This section describes a search among 12 crystals that contain carbon for a minimum direct gap of 1.338 eV (tolerance 0.100 eV). Candidates were calculated sequentially with PBE in GPAW 26.7.0. All calculations used structures that had been relaxed beforehand with PBEsol. The table below lists the candidates together with their mean atomic mass, which is known in advance.

```
candidate        mean atomic mass (u)
Si4GeC5 (I-4)                   24.50
SiC (wurtzite)                  20.05
NbInC2 (P6_3mc)                 57.94
Ti3CO8 (R3m)                    23.63
SiCO4 (P2_1)                    17.35
TiSi2C3 (P3m1)                  23.34
Si3SnC4 (Amm2)                  31.38
ZrSi4C5 (I-4)                   26.36
GeSnCO (R3m)                    54.84
ZrSi3C4 (P3m1)                  27.94
Si3SnC4 (P3m1)                  31.38
BC2N (P222_1)                   12.21
```

Earlier results for crystals that contain carbon show that those with a higher mean atomic mass mostly have a smaller minimum direct gap, and this trend was used to guide the choice of candidates.

The first calculation, for Si4GeC5, yields a minimum direct gap of 2.066 eV. As the result exceeds the target, we turned to Si3SnC4 (Amm2), whose mean atomic mass is higher (31.38 u). The calculated value is 1.327 eV. This is the crystal sought, identified after two runs.